### Which biaxial strain in the (10-10) plane brings the density of Zr5HfN6 (P-6m2) to a set value?

We look for the biaxial strain in the (10-10) plane that brings the density of Zr5HfN6 (P-6m2) to 8.35 g/cm³, with a tolerance of 0.03 g/cm³. Each run uses r2SCAN in VASP 6.6.1. You can run the calculation only at -1, 0, +1 and +2 %.

At +1 %, the first calculation yields 8.18 g/cm³. The current value is too low. From physics we know that stretching a crystal usually lowers its density, so -1 % is the sensible next choice. It yields 8.43 g/cm³. A linear estimate from the last two runs points to about -0.4 %. You take the closest setting, 0 %, and get 8.30 g/cm³. No setting reaches the target of 8.35 g/cm³. The neighbouring settings -1 % and 0 % give results on either side of it, but neither lies within the tolerance. The closer one is 0 %, with 8.30 g/cm³. A straight line between the two results crosses the target at about -0.4 %.